**Finding the strain along [100] under uniaxial stress that gives WMo3O12 (Pm) a chosen effective electron mass**

For WMo3O12 (Pm), an effective electron mass of 1.182 mₑ is targeted, with a tolerance of 0.030 mₑ. The strain along [100] under uniaxial stress is varied, and each setting is calculated with rev-vdW-DF2 in VASP 6.6.1. Each calculation must use one of the settings -2.4, -1.2, 0, +1.2 and +2.4 %. Settings outside this list are not available.

The search begins at 0 %, which gives 0.882 mₑ. The result lies below the target. To find the direction, a second run follows at +1.2 %, giving 1.021 mₑ. A linear estimate from the last two results points to about +2.6 %. The run at +2.4 %, the closest available setting, gives 1.165 mₑ. The target was 1.182 mₑ, and this result lies within the tolerance. The search therefore ends.

All runs are collected in the following table. They appear in the order in which they were carried out.

```
strain (%)  electron mass (mₑ)
0                        0.882
1.2                      1.021
2.4                      1.165
```